**Finding the pressure that gives Lu4Ti3O12 (R-3) a chosen density**

The task is to find the pressure at which Lu4Ti3O12 (R-3) has a density of 8.51 g/cm³, within 0.03 g/cm³, using r2SCAN in VASP 6.6.1. The choice is limited to 0, 4, 8 and 16 GPa, since runs are possible only there.

The first run, at 0 GPa, gives 8.13 g/cm³. 4 GPa comes next and gives 8.32 g/cm³. It was chosen because the value so far is too low and pressure raises the density. A linear estimate from the last two runs puts the target near 8.0 GPa. The closest available setting is 8 GPa, which gives 8.50 g/cm³. This meets the target of 8.51 g/cm³ within the tolerance after three runs.